This entry records a search over biaxial strain in the (0001) plane for MoSi2 (P6_222). The target is a minimum optical phonon frequency of 175.1 cm⁻¹, within 0.5 cm⁻¹, and each run is a PET-OMAD-S calculation in UPET. The available runs cover 0, +1.2, +2.4 and +3.6 % and nothing in between.

Starting at 0 %, I obtain 184.3 cm⁻¹.
My first run used a setting at one end of the available range, and the value came out too high. That left only the settings on one side. I ran +1.2 % next, and it gave 181.3 cm⁻¹.
Drawing a straight line through the last two results puts the target at about +3.7 %. At +3.6 %, the nearest setting I can use, the result is 175.1 cm⁻¹.
That is within the tolerance, so I ended the search here after three runs.